**Finding the share of Te replaced by S that gives PbTe (rock salt) the right Young's modulus**

The aim here is to find the share of Te replaced by S at which the Young's modulus of PbTe (rock salt) reaches 77 GPa, within 1 GPa. Calculations with PBEsol in Quantum ESPRESSO provide the answer. Because runs can only be performed at 0, 25, 50, 75 and 100 %, the question comes down to choosing among these settings.

At 25 %, the opening run comes out at 70 GPa. The result lies below the target. To find out which way to go, a second run is made at 50 %, and it gives 72 GPa. The direction was right and the distance too short. Going on to 75 % gives 77 GPa. That is within the tolerance, so the search ends there, after three runs.